For Ti2Si3Ge (C2), we look for the share of Ti replaced by Ta that gives a density of 6.0 g/cm³, accepting a deviation of 0.2 g/cm³. The runs are done with the unnamed plane-wave code at the r2SCAN level. For this question, only the settings 0, 25, 50, 75 and 100 % are open to us in the runs.

The starting point is 100 %, with a result of 9.6 g/cm³. The first run used a setting at one end of the available range, and its result came out too high. Only settings on one side are left to try, so the next run uses 50 %. It gives 7.3 g/cm³. A straight line through the two latest points gives about 22 %. We run the nearest available setting, 25 %, and get 6.1 g/cm³. With this, the target of 6.0 g/cm³ is met within the tolerance, and the search stops.